MgCuO2 (P-6m2): the biaxial strain in the (0001) plane that gives a chosen Fermi velocity

Goal: the biaxial strain in the (0001) plane at which the Fermi velocity of MgCuO2 (P-6m2) reaches 3.37 ×10⁵ m/s, within 0.02 ×10⁵ m/s. Calculations use PBEsol+U in the unnamed code. The choice is limited to -1, 0, +1 and +2 %. Runs at other settings are not possible.

The search starts at 0 %, which gives 3.31 ×10⁵ m/s. This is too low. One run does not show which way to go, so a second run is made at −1 %. It gives 3.27 ×10⁵ m/s.

The change was in the wrong direction. A run at +1 %, on the other side, gives 3.41 ×10⁵ m/s. The target of 3.37 ×10⁵ m/s is not met by any setting. It lies between the results for 0 % and +1 %. Both miss the tolerance. +1 % gives the closest value, 3.41 ×10⁵ m/s. Interpolation suggests about +0.6 %.